This search asks at which pressure the density of Hf3NbO8 (Pm-3m) reaches 9.72 g/cm³, within 0.01 g/cm³. MACE-MPA-0 calculations in MACE 0.3.16 answer it. The data set contains runs at 0, 1.5, 3 and 4.5 GPa only.

We start at 0 GPa and obtain 9.67 g/cm³.
The value so far is too low. Since pressure raises the density, the search moves to 1.5 GPa, which gives 9.72 g/cm³.
With this result inside the tolerance, the search is complete.